**Maximum lasting d-shell moment as the selection criterion among crystals of space group F-43m**

Which of 12 crystals of space group F-43m has a maximum lasting d-shell moment of 2.451 μB, within 0.100 μB? To answer this, PBEsol+DMFT calculations in w2dynamics 1.1.5 on the bands of Quantum ESPRESSO 7.5 were run for one candidate at a time. Structure relaxation had been done earlier with r2SCAN. The DMFT results are for the paramagnetic state at 600 K. Earlier calculations had already given the maximum instantaneous d-shell moment for every candidate. These values are shown in the table.

| candidate | max. instantaneous moment of a d shell (μB) |
|---|---|
| HfTlIrRu | 1.4 |
| Mn2AlCo | 3.4 |
| TiMnTlPt | 3.6 |
| TiAl2Ru | 1.6 |
| GaFe2Co | 2.7 |
| HfAl2Ru | 1.5 |
| BaSrHfNbO6 | 1.5 |
| ZrAl2Ru | 1.5 |
| TiNbCo4 | 1.8 |
| BaSrZrNbO6 | 1.5 |
| LiHfAlPd | 0.8 |
| LiLuRhSb | 1.1 |

Among crystals of space group F-43m, a larger maximum instantaneous d-shell moment had mostly gone with a larger maximum lasting d-shell moment in earlier results. The search used this as a guide, within crystals of space group F-43m only.

For Mn2AlCo, the first candidate, the result was 3.161 μB. Too high. A smaller maximum instantaneous d-shell moment was sought, and GaFe2Co, at 2.7 μB, gave 2.442 μB. This was the crystal sought, and the search for 2.451 μB ended after two runs.